Calculations with TPSS in VASP were performed for one candidate at a time, in order to identify among 14 films with (11-20) faces one whose ionisation energy is 4.76 eV, within 0.10 eV. The crystal structures had previously been relaxed with PBEsol.

Values of the band gap, obtained in earlier calculations, are available for all candidates and are listed below.

| candidate | crystal structure | film | band gap (eV) |
|---|---|---|---|
| Zn2SeS(11-20) | R3m | 3.9 Å | 2.89 |
| Al2Ga4BiSbP4(11-20) | – | 8 Å, Bi at the surface | 0.89 |
| GaAlP2(11-20) | P3m1 | 3.8 Å | 2.19 |
| SnPbSeS(11-20) | R3m | 8.4 Å | 1.01 |
| KNaPtC2(11-20) | – | 10 Å, Na at the surface | 0.31 |
| GeSe(11-20) | R3m | 15.7 Å | 0.60 |
| RbKPtC2(11-20) | – | 10 Å, Rb at the surface | 0.77 |
| BeCdSeS(11-20) | R3m | 5.8 Å | 2.40 |
| GaIn4Sb2P3(11-20) | R3m | 6.4 Å | 0.41 |
| Ge4SnTe4Se(11-20) | R3m | 4.2 Å | 0.63 |
| InGaZnO4(11-20) | R3m | 8.3 Å | 1.54 |
| SrMg2Bi2(11-20) | P-3m1 | 9.6 Å | 0.86 |
| Al2Ga4SbAsP4(11-20) | – | 8 Å, As at the surface | 1.03 |
| Al3AsP2(11-20) | P3m1 | 9.8 Å | 0.94 |

In the search, use was made of the tendency, seen in earlier results for films with (11-20) faces, of a larger band gap to go mostly with a higher ionisation energy.

For Ge4SnTe4Se(11-20), the first candidate, the calculation gave 4.50 eV. As the value fell short of the target, SrMg2Bi2(11-20), whose band gap is larger at 0.86 eV, was calculated next and gave 4.00 eV. Against the rule of thumb, SrMg2Bi2(11-20) led away from the target. The band gap is thus not the sole factor, and further candidates were considered. A crystal with a larger band gap was needed after this low value, and InGaZnO4(11-20), at 1.54 eV, was calculated, giving 6.03 eV. According to a linear estimate, a band gap of about 1.11 eV is required. The nearest candidate left is Al2Ga4SbAsP4(11-20), at 1.03 eV, which gave 5.17 eV. This result is too high, so a candidate with a smaller band gap was taken next: Al2Ga4BiSbP4(11-20), with a band gap of 0.89 eV. It gave 4.79 eV. The result matches the target of 4.76 eV, and the search among the crystals was ended.